I want to find, among 10 films with (11-20) faces that contain tellurium, one with an ionisation energy of 5.198 eV, within 0.040 eV. I compute the candidates one after another with PBEsol in VASP.

Earlier calculations give the following band gap for the candidates.

| candidate | crystal structure | film | band gap (eV) |
|---|---|---|---|
| Cd2Pb3Te2S3(11-20) | R3m | 4.2 Å | 1.74 |
| Mg4TeS3(11-20) | P3m1 | 6.2 Å | 2.62 |
| CdPb3Te4(11-20) | R-3m | 4.5 Å | 1.12 |
| MnHgTeSe(11-20) | P3m1 | 6.6 Å | 0.19 |
| MgZnTe2(11-20) | R3m | 4.4 Å | 2.62 |
| HgZnTe2(11-20) | R3m | 4.4 Å | 1.65 |
| Zn5Te2Se2S(11-20) | R3m | 4.1 Å | 2.49 |
| Na2Li2TeSe(11-20) | R3m | 4.7 Å | 2.38 |
| CdSiTeC(11-20) | R3m | 3.9 Å | 1.38 |
| GeSnTeS(11-20) | R3m | 8.3 Å | 0.65 |

Earlier results for films with (11-20) faces that contain tellurium show that those with a larger band gap mostly have a higher ionisation energy. I use this to guide the choice of the next candidate. I start with GeSnTeS(11-20). Its ionisation energy comes out as 4.702 eV. The value is below the target. I move to HgZnTe2(11-20), whose band gap is larger (1.65 eV), and obtain 5.219 eV. This is the crystal sought. The search is complete.